Which of the crystals that contain tin has the minimum optical phonon frequency we want

We have 10 crystals that contain tin and want one whose minimum optical phonon frequency is 53 cm⁻¹, give or take 3 cm⁻¹. We calculate the minimum optical phonon frequency for one candidate after another with PET-OMat-S in UPET 0.3.1. Here is the bulk modulus for each candidate, taken from earlier calculations.

```
candidate            bulk modulus (GPa)
MnSnO4 (Cmmm)                    173.59
Si2Ge3Sn3 (P3m1)                  48.92
Ni3CuAu2Sn6 (P-3m1)               92.14
PdSnTe2S2 (P2/m)                  30.19
ZrHfSn2O8 (Pm)                    34.58
V4Ni4Si3Sn (P-43m)               153.26
SiSn2Pb5 (P3m1)                   30.52
Cu2AgSn (Heusler)                 97.52
Fe5NiGeSn (Amm2)                 117.92
CuAuSn2 (P-31m)                   69.32
```

Here the bulk modulus helps us. For crystals that contain tin, earlier results show that a higher bulk modulus mostly means a higher minimum optical phonon frequency, so we pick candidates accordingly.

Our first calculation, for ZrHfSn2O8, gives a minimum optical phonon frequency of 47 cm⁻¹.

Too low. We move to a higher bulk modulus and take CuAuSn2, whose bulk modulus is 69.32 GPa. It gives 53 cm⁻¹.

This crystal fits 53 cm⁻¹, and the search ends here after two runs.